# Searching crystals that contain nitrogen for a chosen volume per atom

Which of 11 crystals that contain nitrogen has a volume per atom of 11.67 Å³, within 0.10 Å³? We calculate the volume per atom of one candidate at a time with BLYP+D4 in VASP 6.6.1.

The mean atomic mass of every candidate is already known, as the table below lists.

```
candidate,structure,mean atomic mass (u)
GaN,zinc blende,42
GaN,wurtzite,42
BN,P6_3/mmc,12
BN,R3m,12
TaN,P-62m,97
GaN,WC type,42
GaN,rock salt,42
HfN,rock salt,96
TaN,WC type,97
TaN,rock salt,97
BN,wurtzite,12
```

Earlier data on crystals that contain nitrogen suggest that the mean atomic mass and the volume per atom rise together: a higher mean atomic mass mostly comes with a larger volume per atom. The choice of candidates follows this.

The first candidate is BN (R3m), and its volume per atom comes out at 8.55 Å³.

Since the value lies below the target, we choose HfN for its higher mean atomic mass, 96 u. Its result is 11.66 Å³.

That matches the target of 11.67 Å³, and the search ends after two runs.